### The biaxial strain in the (11-20) plane at which Li8HfO6 (R-3) reaches a target mean nearest-neighbour distance

At which biaxial strain in the (11-20) plane does the mean nearest-neighbour distance of Li8HfO6 (R-3) come to 1.910 Å, within 0.002 Å? Calculations with PET-OMAD-S+D3(BJ) in UPET are used to answer this. Calculations are available only at the following settings: -2.4, -1.2, 0, +1.2 and +2.4 %.

The search begins at -1.2 %, which gives 1.885 Å. It is known that stretching a crystal usually moves its atoms apart. With the current value too low, the next run therefore uses 0 % and returns 1.895 Å. The step was in the right direction but fell short. A run further on, at +1.2 %, yields 1.902 Å. A straight line through the last two runs reaches the target at about +2.6 %. The nearest available setting is +2.4 %, which gives 1.910 Å. The result agrees with the target of 1.910 Å within the tolerance, so the search stops here.